**Mean nearest-neighbour distance of CuBiSeO (P4/nmm) as a function of thickness of a film with (100) faces**

At what thickness of a film with (100) faces does the mean nearest-neighbour distance of CuBiSeO (P4/nmm) equal 2.304 Å to within 0.001 Å? This is determined by SevenNet-0 calculations in SevenNet. Only the settings 3.9, 5.8, 7.8 and 9.7 Å can be computed.

The first run, at 7.8 Å, gives 2.306 Å. Too high. With one point the direction is undetermined, so the next run is at 3.9 Å: 2.264 Å. With the target enclosed between the values at 3.9 Å and 7.8 Å, the next setting is 5.8 Å, which lies between them. It yields 2.304 Å. The tolerance is met, and no further runs are needed. The search took three runs.

All runs described above are listed below in the order in which they were made.

| thickness (Å) | mean nearest-neighbour distance (Å) |
|---|---|
| 7.8 | 2.306 |
| 3.9 | 2.264 |
| 5.8 | 2.304 |